Si3Ge (P2_1/m): adjusting pressure to reach a given volume per atom

Target: a volume per atom of 20.16 Å³ for Si3Ge (P2_1/m), to within 0.05 Å³, by varying the pressure. Calculations were done with r2SCAN in GPAW. Only 0, 1.5, 3 and 4.5 GPa can be used as settings for the runs.

The first run, at 0 GPa, gives 20.81 Å³. The current value is too high. As pressure lowers the volume per atom, 1.5 GPa is the sensible next step, and it gives 20.48 Å³.

Linearly, the target should lie near 3.0 GPa. The closest setting available is 3 GPa, and it gives 20.18 Å³. That falls within the tolerance, which ends the search after three runs.